Question: which of 12 crystals that contain bismuth has a Fermi velocity of 5.914 ×10⁵ m/s, within 0.200 ×10⁵ m/s? Fermi velocity was calculated one candidate at a time with PBE in GPAW 26.7.0. Earlier calculations give the following mean nearest-neighbour distances for the candidates:

| candidate | structure | mean nearest-neighbour distance (Å) |
|---|---|---|
| LuYBiAs | R3m | 2.95 |
| GaInBi2 | R-3m | 3.03 |
| ScBi | rock salt | 3.01 |
| Mg2Bi | antifluorite | 3.09 |
| Zn2PbBi | Pm | 2.83 |
| Mg2Bi | P6/mmm | 3.11 |
| NiCuAgBi | F-43m | 2.82 |
| SnBi | CsCl type | 3.38 |
| ScInBiN | P3m1 | 2.30 |
| Cd2BiBr | P-6m2 | 3.09 |
| NiBi | NiAs type | 2.68 |
| Ag2Bi | P6/mmm | 2.98 |

Among crystals that contain bismuth, a larger mean nearest-neighbour distance has mostly gone with a higher Fermi velocity in earlier results, so the search uses that.

First candidate: ScInBiN, with a Fermi velocity of 4.119 ×10⁵ m/s. Too low. Moving to a larger mean nearest-neighbour distance, I ran NiBi (mean nearest-neighbour distance 2.68 Å) and got 5.863 ×10⁵ m/s. That is close enough to 5.914 ×10⁵ m/s to be within the tolerance, so this crystal is the one sought.